One candidate at a time, the density of 12 crystals of space group P6_222 is calculated with PET-OMat-S in UPET until one comes to 5.560 g/cm³, within 0.200 g/cm³.

Each candidate's mean atomic mass is available in advance, as listed here.

```
candidate,mean atomic mass (u)
LaAl2P,56
CrSi2,36
NbSi2,50
ZnSe,72
SiO2,20
Mg2Pd,52
Al2Si,27
CdSe,96
HfSn2,139
YAl2P,43
LaPO4,39
TaSi2,79
```

Trend from earlier results, limited to crystals of space group P6_222: higher mean atomic mass, mostly higher density. Candidates are picked accordingly.

For Mg2Pd, the first candidate, the density comes out as 4.459 g/cm³.

The value is below the target, so TaSi2 comes next. Its mean atomic mass, 79 u, is higher, and its result is 8.927 g/cm³.

From the last two points, a linear estimate points to a mean atomic mass of roughly 59 u. LaAl2P, with 56 u, is the nearest candidate left. Its result is 4.259 g/cm³.

A linear estimate from the last two results gives a mean atomic mass of about 62 u. The closest remaining candidate is ZnSe (72 u), which yields 5.636 g/cm³.

The target value 5.560 g/cm³ is met by this crystal, and the search stops.